Target: a mean nearest-neighbour distance of 2.313 Å for InCo3BiS2 (R-3m), within 0.001 Å. To get there, the biaxial strain in the (0001) plane is changed and each run is calculated in VASP with PBEsol. The available settings are -3, -1.5, 0, +1.5 and +3 %, and no others can be run.

Run 1, at -1.5 %, yields 2.296 Å. Current value too low. As stretching a crystal usually moves its atoms apart, 0 % is the setting to try now. It gives 2.301 Å. A straight line through the last two runs reaches the target at about +3.6 %. The nearest available setting is +3 %, which gives 2.313 Å. This meets the target of 2.313 Å. Search ends.